The volume per atom of WMoO4 (P-6m2) was calculated with UPET at the PET-MAD-S 1.6+D3(BJ) level for several values of the strain along [1-100] under uniaxial stress, until a value of 11.547 Å³ was reached within 0.009 Å³. Only the settings -1, -0.5, 0, +0.5 and +1 % could be sampled in the calculations.

The search was started at 0 %, where 11.598 Å³ was found. The value obtained so far was too high. Since stretching a crystal usually gives it more volume, the search moved to -1 %, which gave 11.522 Å³. The target is reached at about -0.67 % according to a straight line through the last two results. At -0.5 %, the closest available setting, 11.565 Å³ was found. No setting was found that meets the tolerance. The results for -1 % and -0.5 %, two neighbouring settings, lie on either side of 11.547 Å³. With 11.565 Å³, -0.5 % comes closest. Interpolating linearly between the two results gives an estimate of about -0.71 %.